At which share of Si replaced by C does the Young's modulus of Si (P6_3/mmc) reach 850.5 GPa, within 100.0 GPa? We answer this with r2SCAN calculations in VASP. Only the settings 0, 25, 50, 75 and 100 % are available for runs.

The first run, at 100 %, gives 1179.1 GPa.

The first result, taken at an end of the range, was too high. This leaves only one direction open. Running with 75 % gives 631.4 GPa. No available setting meets the target of 850.5 GPa. It lies between the results for the neighbouring settings 75 % and 100 %, but both miss the tolerance. The best of the two is 75 %, which gives 631.4 GPa. Linear interpolation places the target near 85 %.